## Tuning Y2HfGeO7 (Cm) to a chosen band gap by varying the pressure

This search asks which pressure gives Y2HfGeO7 (Cm) a band gap of 2.875 eV, within 0.006 eV. The calculations are done with r2SCAN+rVV10 in the unnamed plane-wave code. Runs can be done at 0, 2.5, 5, 7.5 and 10 GPa, but not at any setting in between or beyond.

The first run, at 0 GPa, gives 2.857 eV. The value from the first run, taken at one end of the settings, is too low. Settings on one side are all that is left to try. Next comes 5 GPa, giving 2.909 eV. Drawing a straight line through the last two points puts the target near 1.7 GPa, so we run at 2.5 GPa, the closest setting available, and get 2.886 eV. The search ends without a match. The neighbouring settings 0 GPa and 2.5 GPa give results on either side of 2.875 eV, and neither falls within the tolerance. Closest is 2.5 GPa, at 2.886 eV. Drawing a straight line between them puts the target at roughly 1.6 GPa.